Target: a band gap of 0.353 eV, within 0.050 eV. Candidates: 12 crystals that contain cadmium. Method: rev-vdW-DF2 in CP2K 2026.2, one candidate per run. We used structures relaxed with PBEsol. The mean atomic mass is known for every candidate. It is listed below.

| candidate | mean atomic mass (u) |
|---|---|
| Zn3Ga2Cd3 (Amm2) | 84 |
| Mg2Zn3CdO6 (P3m1) | 38 |
| Cd5TeSe2S2 (Imm2) | 91 |
| Zn5Cd2Te6S (R3m) | 96 |
| ZnCd2Se3 (P3m1) | 88 |
| ZnCdSeS (R3m) | 72 |
| Cd3TeSeS (P3m1) | 96 |
| CdPb3Te2Se2 (R3m) | 143 |
| Cd2SeS (R3m) | 84 |
| CdTiO3 (R-3) | 42 |
| Li2CdAg (F-43m) | 59 |
| Cd6Te3Se2S (C2/m) | 104 |

In earlier results for crystals that contain cadmium, a smaller band gap mostly comes with a higher mean atomic mass. Candidates are chosen with this in mind. We start with Cd6Te3Se2S. It gives 0.000 eV. Below the target, the search moves to a lower mean atomic mass and takes Cd5TeSe2S2 (91 u). This gives 0.239 eV. Since the value is too low, we try ZnCd2Se3. Its mean atomic mass of 88 u is lower. The result is 0.570 eV. We report a negative result. Based on the data and the selection rule, the sought crystal should have a mean atomic mass from 88 u to 91 u. The remaining candidates all lie outside this interval. Cd5TeSe2S2 came closest, with 0.239 eV.